To find a crystal with a volume per atom of 11.73 Å³, within 0.80 Å³, among 9 crystals of two elements, the candidates are calculated successively with LAK in VASP.

Each candidate is listed below with its mean atomic mass, which does not need to be calculated.

```
candidate	structure	mean atomic mass (u)
GaP	wurtzite	50
ZnS	zinc blende	49
EuS	rock salt	92
GaN	wurtzite	42
PbTe	rock salt	167
TlSn	P4/mmm	162
GaSb	zinc blende	96
ZnSe	zinc blende	72
LiSi	Fd-3m	18
```

Previous results for crystals of two elements indicate that the volume per atom is mostly larger where the mean atomic mass is higher. This relation informs the selection. The first candidate is TlSn, for which the volume per atom comes out as 32.94 Å³. Being too high, this value points to a crystal with a lower mean atomic mass. GaN, with 42 u, is calculated next and gives 11.79 Å³. With this value, the crystal meets the target of 11.73 Å³ and the search is complete after two runs.